# Searching crystals that contain germanium for a given maximum zone-centre phonon frequency without LO shift

Take 10 crystals that contain germanium. We're looking for a maximum zone-centre phonon frequency without LO shift of 671 cm⁻¹, to within 20 cm⁻¹. We compute one candidate at a time, with SevenNet-0 in SevenNet 0.13.0.

Here is what earlier calculations give for the volume per atom of each candidate.

\begin{tabular}{lrr}
\hline
candidate & structure & volume per atom (Å³) \\
\hline
Ge3SnSe4 & Cmmm & 24.22 \\
Ca3GeAs & Pm-3m & 33.63 \\
Hf2GeO6 & Immm & 10.41 \\
CoPdGe & P4/nmm & 13.70 \\
ScAgGe2O6 & R-3 & 14.18 \\
Ge9Sn & R3m & 25.01 \\
ZrHfGeO6 & P3m1 & 10.58 \\
CoNi7Si4Ge4 & Pm & 12.83 \\
La2SiGe & Amm2 & 26.42 \\
ScGe2BiO6 & Amm2 & 15.31 \\
\hline
\end{tabular}

Here is a useful trend. Among crystals that contain germanium, when the volume per atom is larger, the maximum zone-centre phonon frequency without LO shift is mostly lower. Earlier results show this. We follow it.

Let's begin with La2SiGe. We get 205 cm⁻¹. That's below the target. We go for a smaller volume per atom: Hf2GeO6, with 10.41 Å³. Result: 666 cm⁻¹. Good. This is the crystal we wanted.